### Band gap of AlAs (zinc blende) and the pressure required for a given value

The band gap of AlAs (zinc blende) is to be brought to 1.69 eV, within 0.01 eV, by adjusting the pressure. Each run is an r2SCAN calculation in VASP. Only the settings 0, 2, 4 and 6 GPa may be used for the runs.

The first calculation, at 0 GPa, yields 1.80 eV. At the extreme setting used first, the value was too high. This leaves only the settings on one side to be tried. The run at 2 GPa gives 1.77 eV. From the last two runs, a linear estimate puts the target at about 7.3 GPa. At 6 GPa, the nearest setting to this, the result is 1.69 eV. That result lies within the tolerance, and the search is complete.

For reference, the runs are set out below in the order in which they were made.

| pressure (GPa) | band gap (eV) |
|---|---|
| 0 | 1.80 |
| 2 | 1.77 |
| 6 | 1.69 |